### Cd3Te2Se (P3m1): finding the strain along [0001] under uniaxial stress for a given volume per atom

Find the strain along [0001] under uniaxial stress that brings the volume per atom of Cd3Te2Se (P3m1) to 32.05 Å³ within 0.02 Å³. Calculations use bond-order in LAMMPS 22 Jul 2025. We may carry out runs at -1, 0, +1 and +2 % and at no intermediate or additional settings.

A first calculation at +1 % yields 31.90 Å³.

The current result is too low. Given that stretching a crystal usually gives it more volume, +2 % is the sensible next choice, and it yields 32.05 Å³. This is within the tolerance of the target, so the search ends here.